For K3P (P6_3/mmc), the pressure giving a minimum direct gap of 0.35 eV (within 0.05 eV) is determined by a series of r2SCAN runs in the unnamed code. Calculations are available for -2, -1, 0, 0.3, 0.7, 1.5, 3, 5, 7.5 and 10 GPa only.

At 0 GPa, the first run yields 0.71 eV.

The value is too high. Since one run does not show which way to go, a second run is made at 0.7 GPa, giving 0.78 eV.

A linear estimate from the last two runs places the target at about -3.60 GPa, so the nearest available setting, -2 GPa, is used. It gives 0.34 eV.

This result lies within the tolerance, so no further runs are made.